## Which of the crystals that contain indium meets a target effective electron mass

This search looks for an effective electron mass of 0.289 mₑ, within 0.010 mₑ, among 14 crystals that contain indium, calculating one candidate at a time with RPBE in Quantum ESPRESSO 7.5. Before these calculations, all structures had been relaxed with PBE. The band gap of every candidate is known from earlier calculations:

```
candidate   structure  band gap (eV)
Ga3InB4O12        R32           2.49
InPS4             I-4           2.46
AlGaIn2O6          Cm           1.44
AlInO3            R32           2.45
AlGa2InO6          Cm           2.19
ScAl3In2N6       P3m1           0.91
AlInO3            R3c           2.40
Al3InO6            R3           3.63
ScInN2           R-3m           1.92
ScInO3            R32           2.90
AlIn3O6            R3           1.70
Ga3InP4           R3m           0.99
ScAl2InN4          Pm           2.22
Al3InAs4        P-43m           1.21
```

The choice draws on earlier results for crystals that contain indium: there, a larger band gap usually comes with a larger effective electron mass.

For AlGaIn2O6, the first candidate, the effective electron mass comes out as 0.220 mₑ. The value falls short of the target, which points to a larger band gap. AlIn3O6, with 1.70 eV, gives 0.206 mₑ. The value of AlIn3O6 went the wrong way, so the band gap does not settle the result on its own. The search continues. Since the result lies below the target, ScAl2InN4 comes next, with a larger band gap of 2.22 eV. Its value is 0.263 mₑ. Drawing a straight line through the two latest points gives a band gap near 2.46 eV, so InPS4 (2.46 eV) is next. It gives 0.460 mₑ. This is too high, so the next candidate has a smaller band gap: AlInO3 (R3c), at 2.40 eV. It gives 0.285 mₑ. That matches the target of 0.289 mₑ, so this is the crystal sought. The search ends after five runs.